We have 13 phosphorus-doped crystals and want one whose maximum gap near the Fermi level is 0.9 eV, give or take 0.1 eV. The maximum gap near the Fermi level is calculated with r2SCAN+rVV10 in the unnamed plane-wave code, one candidate at a time.

For each candidate, the change in volume per atom is known from calculations done before. The values are:

| candidate | crystal structure | defect | change in volume (%) |
|---|---|---|---|
| Ga4GeO8 | C2/m | P-doped, cell of 39 atoms | 2.1 |
| Nb2FePtSn2 | I-42d | P-doped, cell of 24 atoms | −1.9 |
| MgGeAs2 | I-42d | P-doped, cell of 32 atoms | −0.1 |
| WMoS4 | P-3m1 | P-doped, cell of 48 atoms | −0.5 |
| Ni2SiO4 | spinel | P-doped, cell of 56 atoms | 0.2 |
| WMoSe2S2 | Pm | P-doped, cell of 24 atoms | −0.7 |
| BaGeB2O6 | R-3 | P-doped, cell of 40 atoms | 3.7 |
| PbTe | rock salt | P-doped, cell of 32 atoms | −0.5 |
| YCuO2 | R-3m | P-doped, cell of 52 atoms | 1.6 |
| W2Mo2Te5Se2S | Cm | P-doped, cell of 24 atoms | −1.5 |
| GeO2 | P3_121 | P-doped, cell of 27 atoms | 0.2 |
| Sc2O3 | C2/m | P-doped, cell of 45 atoms | 2.9 |
| Al6Ge5 | R-3c | P-doped, cell of 66 atoms | −0.4 |

In earlier results for phosphorus-doped crystals, those with a larger change in volume per atom have tended to show a larger maximum gap near the Fermi level, and we use that to choose the next candidate.

1. The first candidate is P-doped BaGeB2O6, and it gives 1.9 eV.
2. That is too high, so we moved to a crystal with a smaller change in volume per atom: P-doped Ga4GeO8, at 2.1 %. It gives 1.2 eV.
3. Going by a linear estimate from the last two results, the target lies at a change in volume per atom of about 1.4 %. The best match left is P-doped YCuO2 at 1.6 %, giving 2.0 eV.
4. With P-doped YCuO2, the value went the wrong way. So the change in volume per atom is only part of the picture, and we continue. To bring the value down to the target, we chose a crystal with a smaller change in volume per atom, namely P-doped MgGeAs2 at −0.1 %. The result is 0.9 eV.

This is the one we were looking for, found after four runs.